The task is to find the biaxial strain in the (001) plane at which Hf3Ta3BC5 (Cm) has a volume per atom of 12.137 Å³, allowing a deviation of 0.030 Å³. To do so, we perform calculations with PET-OMat-S in UPET. The available settings are limited to -1.6, -0.8, 0, +0.8 and +1.6 %, and the answer must be sought among these.

The first run, at 0 %, gives 11.989 Å³. Our result is too low, and we use what is known to decide the next step. As stretching a crystal usually gives it more volume, the appropriate setting is +1.6 %. With it we obtain 12.262 Å³. A straight line through the last two results reaches the target at about +0.87 %. The nearest available setting is +0.8 %, which gives 12.125 Å³. With this result the target is met within the tolerance. In total the search required three runs.